Which of 11 point defects in crystals that contain bromine has a maximum gap near the Fermi level of 1.2 eV, within 0.1 eV? Candidates were calculated one at a time using PBE in GPAW 26.7.0.

Previously calculated distances to the site's neighbours of the candidates are listed below.

```
candidate  crystal structure                                              defect  mean distance to neighbours (Å)
MoBr2O2                    –                                       25% Cl, sheet                           2.2994
Rb2SnBr6               Fm-3m                                            16.7% Te                           2.7968
CsK3Br4                Im-3m                          Te-doped, cell of 32 atoms                           3.6936
CsPb2Br5              I4/mcm                          Rb-doped, cell of 32 atoms                           3.8077
NaBr               rock salt                          Cl-doped, cell of 32 atoms                           2.9340
WSBr                   F-43m                          Re-doped, cell of 24 atoms                           2.3444
CsTlBrCl                P4mm                          Cd-doped, cell of 32 atoms                           2.6938
NaAgBrCl                 R3m                                            14.3% Pb                           2.9920
Ge2PBr                     –                    I-doped, sheet, cell of 32 atoms                           2.8843
CaMgAsBr                Pmm2                          Te-doped, cell of 32 atoms                           2.9532
Na4BrCl3                Immm  16.7% Se, −0.75% biaxial strain in the (100) plane                           2.9542
```

Among point defects in crystals that contain bromine, earlier data showed distance to the site's neighbours and maximum gap near the Fermi level mostly rising together: a larger distance to the site's neighbours usually meant a larger maximum gap near the Fermi level. Candidates were picked accordingly.

The search started with Re-doped WSBr, which gave 0.4 eV. To bring the value up, a larger distance to the site's neighbours was needed. Cd-doped CsTlBrCl, at 2.6938 Å, was calculated and returned 1.2 eV. The result met the target of 1.2 eV within the tolerance, so this was the crystal being sought.